Finding a crystal of the required longitudinal speed of sound among crystals of 5 elements

Which of these 11 crystals of 5 elements comes to a longitudinal speed of sound of 7.4 km/s within 0.2 km/s? Candidates are taken one at a time, with PBEsol calculations in the unnamed code.

The table below gives the mean nearest-neighbour distance of every candidate, taken from earlier calculations.

```
candidate      structure  mean nearest-neighbour distance (Å)
CaCu2SnSe3S           Cm                                 2.40
Zn3In3AsP2Te3         Cm                                 2.47
Zn2Hg2TeSe2S        P3m1                                 2.49
TiZnCuAgS4           I-4                                 2.30
TiZnNi3SiO8          R3m                                 1.83
Al3GaGeSb2Te          Cm                                 2.54
ZnCu2SnSe2S2        Fmm2                                 2.33
ZnCd3Te2SeS           Cm                                 2.52
Al4In2Sb4AsP          Cm                                 2.60
LiCdAgSiS4           I-4                                 2.27
Ca3LiMgB3N6         R-3m                                 1.72
```

As a guide: in earlier results for crystals of 5 elements, a larger mean nearest-neighbour distance usually came with a lower longitudinal speed of sound.

Starting with Al3GaGeSb2Te: 4.5 km/s. As the result is below the target, the next candidate should have a smaller mean nearest-neighbour distance. Ca3LiMgB3N6, at 1.72 Å, comes out at 7.7 km/s. The last two results, joined by a straight line, point to a mean nearest-neighbour distance of about 1.80 Å. Running TiZnNi3SiO8 (1.83 Å), the nearest remaining, gives 7.4 km/s. This is the crystal we were looking for, so the search stops here.